The question here is at which biaxial strain in the (100) plane the volume per atom of Ga2Ru (Fddd) reaches 13.99 Å³, within 0.04 Å³. We answer it with r2SCAN-L calculations in VASP. The available settings for this search are -2, -1, 0, +1 and +2 %, so the answer has to be taken from these alone.

Starting at 0 %, we obtain 14.18 Å³.

Because stretching a crystal usually gives it more volume, a result that is too high tells us which side of the range to try next. We therefore choose −1 % and obtain 13.99 Å³.

This is within the tolerance, and the search ends with two runs in total.